The density of PbO2 (rutile) depends on the share of Pb replaced by Ge. Target: 7.7 g/cm³, tolerance 0.2 g/cm³. Each run is a PET-OMAD-S calculation in UPET 0.3.1. The calculations cover 0, 25, 50, 75 and 100 %. No other settings are available.

We begin at 0 % and get 9.3 g/cm³. The first run used a setting at the end of the range. Its result was too high. Only settings on one side remain. The next run uses 25 %. It gives 8.7 g/cm³. By a straight line through the last two results, the target lies at about 67 %. Closest setting: 75 %. It gives 7.2 g/cm³. A straight line through the last two runs reaches the target at about 58 %. The nearest available setting is 50 %. It gives 8.1 g/cm³. The search ends without a match. 50 % and 75 % are neighbours, and their results bracket 7.7 g/cm³. Both miss the tolerance. The closest is 50 % at 8.1 g/cm³. Linear interpolation puts the target near 61 %.